Among 10 crystals of space group Cm that contain phosphorus, we look for one with an effective electron mass of 0.327 mₑ, to within 0.010 mₑ. Each candidate is calculated in turn with LDA, using CP2K.

The following table lists the minimum direct gap for each candidate, taken from earlier calculations.

| candidate | minimum direct gap (eV) |
|---|---|
| Al2GaInP4 | 1.657 |
| Al2GaSb2P | 0.882 |
| Ga3AsP2 | 0.994 |
| AlIn3As2P2 | 0.491 |
| GaIn2P3 | 0.633 |
| Ga2InP3 | 1.005 |
| YAl2Ga2InP6 | 1.188 |
| B3AsP2 | 1.368 |
| Al5Sb2As2P | 0.864 |
| Ga4As3P | 0.680 |

For crystals of space group Cm that contain phosphorus, earlier results suggest that where the minimum direct gap is larger, the effective electron mass is mostly larger as well. That points us toward the next candidate.

For YAl2Ga2InP6, the first candidate, the effective electron mass is 0.213 mₑ. The value falls short, so we go to Al2GaInP4, whose minimum direct gap of 1.657 eV is larger. We obtain 0.326 mₑ. So this is the crystal in question, and no further candidates need to be checked.